Selection by electron affinity among films that contain aluminium

This section searches 14 films that contain aluminium for one whose electron affinity is 4.652 eV, within 0.050 eV. Each candidate is calculated separately with r2SCAN in GPAW. For each candidate, the band gap has been determined in earlier calculations:

```
candidate        crystal structure    film  band gap (eV)
Al2GaSb3(010)                 Imm2  19.6 Å            0.9
AlGa2As3(010)                 Imm2   6.0 Å            0.6
Al2PN(11-20)                  P3m1  10.5 Å            1.4
Al2InP3(11-20)                P3m1   8.0 Å            1.8
AlSiP3(001)                   Pnma  12.1 Å            0.7
Al4GeO8(001)                  C2/m  22.7 Å            2.8
AlAgO2(010)                 Pna2_1   3.4 Å            1.9
Al4GaAs5(010)                   Cm   4.0 Å            2.2
AlGaSbAs(11-20)               P3m1   6.3 Å            0.7
AlInAsP(11-20)                P3m1   8.2 Å            2.0
InAlN2(010)                     Cm   8.3 Å            1.4
AlGa2Sb2As(010)               Imm2   8.6 Å            1.0
Al2InBi2As(010)                 Cm   4.5 Å            1.5
YAlO3(11-20)                  R-3c   8.0 Å            4.6
```

For films that contain aluminium, a larger band gap has in earlier results usually been accompanied by a smaller electron affinity. The next candidate was selected accordingly.

The search begins with Al2InP3(11-20), which gives 4.070 eV. To raise the result, a candidate with a smaller band gap is selected: Al2GaSb3(010) (0.9 eV), giving 4.039 eV. For Al2GaSb3(010), the value departs from the target against the expected trend. This shows that other factors besides the band gap play a part. The search continues. Since the result is too low, AlGa2As3(010) is chosen next for its smaller band gap of 0.6 eV. Its calculated value is 4.929 eV. The value exceeds the target. The next candidate therefore has a larger band gap: AlSiP3(001), at 0.7 eV, which gives 4.669 eV. This crystal is therefore the one sought.